Among 14 crystals that contain titanium, we look for one with a density of 6.20 g/cm³ ± 0.20 g/cm³. Candidates are calculated one by one with PBEsol in VASP 6.6.1. Each candidate's mean atomic mass, known in advance, is given below.

| candidate | structure | mean atomic mass (u) |
|---|---|---|
| TiAl2Pt | Pmc2_1 | 74.2 |
| Ti4H5 | P-42m | 21.8 |
| TiNb2C | P6_3/mmc | 61.4 |
| CaTi2PbO6 | I-42m | 43.9 |
| Ba2ZrTiO6 | Pmm2 | 51.0 |
| Ti3Co4Pt | R-3m | 71.8 |
| Ti3NbO8 | Immm | 30.4 |
| HfTi2O6 | I4/mmm | 41.1 |
| Ti2CoCu | P4mm | 54.6 |
| KZrTiSnO6 | Cm | 39.3 |
| Ti2CoWSi4 | Pm | 56.4 |
| TiIr3Ru3Mo | P4mm | 128.0 |
| TiAl2Co | Pmn2_1 | 40.2 |
| TiMnCo2 | Heusler | 55.2 |

Earlier results for crystals that contain titanium show that those with a higher mean atomic mass mostly have a higher density. This guides the choice.

Starting with TiAl2Co, the calculation gives 4.91 g/cm³. Since the value is too low, the next candidate has a higher mean atomic mass: Ba2ZrTiO6, with 51.0 u. Result: 6.11 g/cm³. This crystal meets the target 6.20 g/cm³, and the search ends.